A search over the biaxial strain in the (001) plane for a target Fermi velocity in CuRh2Sn (Heusler)

Here I looked for the biaxial strain in the (001) plane that gives CuRh2Sn (Heusler) a Fermi velocity of 5.43 ×10⁵ m/s, allowing a deviation of 0.01 ×10⁵ m/s. All runs used PBEsol in SIESTA. Since the calculations can only be done at 0, +1.2, +2.4 and +3.6 %, the question really comes down to which of these settings gets closest.

Starting at 0 %, the value is 5.17 ×10⁵ m/s. Starting at an extreme setting has a useful consequence here: the value was too low, so every remaining candidate lies on the same side. The next run used +1.2 % and returned 5.19 ×10⁵ m/s. This is closer, but still short of the target. So I went on to +2.4 %, which gives 5.33 ×10⁵ m/s. A straight line through the last two runs reaches the target at about +3.3 %. The nearest setting available is +3.6 %, which gives 5.43 ×10⁵ m/s. This is close enough to the target of 5.43 ×10⁵ m/s, and the search ends after four runs.